# Search over pressure for a target lattice parameter a of TaSbO5 (I4mm)

Using GPAW with PBE, I looked for the pressure at which the lattice parameter a of TaSbO5 (I4mm) came to 5.3032 Å, allowing a deviation of 0.0010 Å. The set of settings open to calculation was 0, 1.5, 3 and 4.5 GPa, and nothing else.

Starting at 3 GPa, I got 5.3057 Å. The result so far was too high, and pressure usually shortens the lattice parameters. That pointed to 4.5 GPa as the next setting, which gave 5.2988 Å. Neither 3 GPa nor 4.5 GPa gave a result within the tolerance, although these two neighbouring settings straddled 5.3032 Å. Interpolating linearly between them gave about 3.5 GPa. Of the two, 3 GPa came closest with 5.3057 Å.